Question: which of the 10 crystals that contain gold reaches a longitudinal speed of sound of 2.058 km/s, within 0.100 km/s? It is answered by calculating one candidate at a time with SevenNet-l3i5 in SevenNet 0.13.0.

The volume per atom of each candidate is known from earlier calculations:

```
candidate          volume per atom (Å³)
CoNi2AuSi4 (Pm)                   13.34
NaAuO (Cmme)                      19.62
Al2CuAuO4 (P-6m2)                 10.88
Ag3AuSn4 (Cmce)                   23.82
Ni3Au (R-3m)                      13.16
Au2Se3 (Fdd2)                     24.75
Ag7AuSn (Imm2)                    18.71
Au3Pd5 (I4/mmm)                   16.38
AlGa3Au2 (Pn-3m)                  19.59
Cu6AuSn (P4/mmm)                  13.90
```

For crystals that contain gold, earlier results suggest that a larger volume per atom mostly comes with a lower longitudinal speed of sound. The candidates are picked with this in mind.

Starting with Ag3AuSn4, the result is 2.959 km/s. To bring the value down, Au2Se3 is taken next, since its volume per atom is larger (24.75 Å³). The result is 2.124 km/s. The calculation for Au2Se3 gives 2.124 km/s, which meets the target. In total, two runs were made.